This search goes through 12 crystals of space group Pm to find a density of 7.040 g/cm³ within 0.100 g/cm³. The calculations use MACE-MPA-0+D3(BJ) in MACE, one candidate at a time.

For all candidates, the mean atomic mass is known in advance, as listed below.

```
candidate       mean atomic mass (u)
GaIn5As6                       91.11
ZrHfS6                         57.76
Si2GeSn3N8                     42.64
Nb2SbAsO8                      42.54
Ta3NbO10                       56.84
W3MoTeSe7                     110.66
ZrTiP2Cl2                      45.32
TaNbSb2O10                     48.38
Ti3Si3N8                       24.28
Al5Ga2InTe3Se5                 72.93
GaAlN2                         31.18
Bi5Sb3Se12                    117.89
```

Earlier results for crystals of space group Pm show that those with a higher mean atomic mass mostly have a higher density. This guides the choice among the candidates.

1. The first candidate is Ti3Si3N8, with a density of 3.438 g/cm³.
2. This result is too low, so the next candidate should have a higher mean atomic mass. It is GaIn5As6, with a mean atomic mass of 91.11 u, and gives 5.447 g/cm³.
3. The value lies below the target. The next choice is Bi5Sb3Se12, with a higher mean atomic mass of 117.89 u. It gives 7.066 g/cm³.

This value is within the tolerance. The search ends with this crystal, after three runs.